At what shear strain between [010] and [001] does the mean nearest-neighbour distance of TiGe2 (Fddd) reach 2.628 Å, to within 0.001 Å? We answer this with calculations using PBEsol in CP2K. The runs are restricted to 0, +1.8, +3.6 and +5.4 %, and no other settings can be used.

A first run at 0 % yields 2.631 Å. At the extreme setting the value is too high. With no setting further out to try, the search has to continue on the opposite side, and +3.6 % is the next candidate. Its result is 2.624 Å.

A linear estimate from the last two runs puts the target at about +1.5 %. The nearest setting we can use is +1.8 %, giving 2.628 Å. This is within the tolerance, so the search stops here.